# The volume per atom of AlAgO2 (R3m) as a function of pressure

To pin down the pressure at which AlAgO2 (R3m) had a volume per atom of 10.88 Å³, within 0.02 Å³, a series of PET-OMat-S runs was made in UPET. Only a fixed set of settings was available for the simulations: 0, 1.5, 3 and 4.5 GPa.

Starting at 0 GPa, the calculation returned 11.09 Å³. The value so far was too high. Since pressure lowers the volume per atom, the next run used 1.5 GPa, which gave 10.98 Å³. A linear estimate from the last two runs put the target near 2.9 GPa, so the run was made at 3 GPa, the closest setting available. It gave 10.88 Å³. That settled it. The result lay within the tolerance, and three runs had been enough.